This section determines the biaxial strain in the (100) plane that brings the mean nearest-neighbour distance of HfSnS4 (P2/m) to 2.572 Å, to within 0.002 Å, using PBE+D3(BJ) as implemented in VASP. Calculations are available only at the settings -1.5, 0, +1.5 and +3 %.

A first calculation at 0 % gives a value of 2.547 Å. At this stage the value was too low. It is known that stretching a crystal usually moves its atoms apart. The search therefore turned to +1.5 %, and the result was 2.560 Å. The last two results, joined by a straight line, point to about +2.9 %. Since the nearest available setting is +3 %, the next run is made there. It gives 2.573 Å. Since this value is within the tolerance of the target value, no further runs are needed.